Finding a crystal with a target formation energy among crystals of three elements

The question is which of 9 crystals of three elements has a formation energy of -0.597 eV/atom, within 0.100 eV/atom. The formation energy is calculated for one candidate at a time with PBE in CP2K 2026.2. For each candidate we already have the volume per atom from earlier calculations:

```
candidate         structure  volume per atom (Å³)
SiGe2Sn3               P3m1                 29.73
ZnSn2S3               P-3m1                 22.42
CdSnTe3                 R3m                 31.36
Al8P3N5                P3m1                 13.93
HfCo6Ge6             P6/mmm                 13.37
Ni4BiAs3               Pmm2                 16.15
AlBiO3     cubic perovskite                 10.99
ZrTiO4                 P2/c                 13.19
Zr3HfO8                C2/c                 11.41
```

Among crystals of three elements, the earlier results show a trend: a larger volume per atom mostly comes with a higher formation energy. This tells us where to look.

For the first calculation I took AlBiO3. The result is -2.011 eV/atom. This is too low. Going to a larger volume per atom leads to Ni4BiAs3, at 16.15 Å³, which gives -0.141 eV/atom. Drawing a straight line through the last two points, the target corresponds to a volume per atom near 14.89 Å³. The nearest remaining crystal is Al8P3N5 (13.93 Å³), which gives -0.867 eV/atom. To sum up the three runs: the results and the search rule point to a volume per atom somewhere between 13.93 Å³ and 16.15 Å³ for the crystal we want. Looking through the candidates not yet tried, none has a volume per atom in that interval. The best result so far remains -0.867 eV/atom, for Al8P3N5.